# The biaxial strain in the (0001) plane at which GaInO3 (R3c) reaches a target electronic permittivity

The aim was to find the biaxial strain in the (0001) plane that brings the electronic permittivity of GaInO3 (R3c) to 4.95, within 0.03. The calculations used PBEsol in VASP. No setting other than -3, -1.5, 0, +1.5 and +3 % is accessible to the calculations.

The initial run at -3 % resulted in 4.58. At the end of the range, the first run fell short of the target. This leaves only settings on one side as candidates. We therefore turn to -1.5 %. It gives 4.67. A straight line through the last two runs reaches the target at about +3.2 %. The nearest available setting is +3 %, which gave 5.14. Drawing a straight line through the last two results gives about +1.2 % for the target. The closest setting available, +1.5 %, gave 4.94. This meets the tolerance. In total, the search required four runs.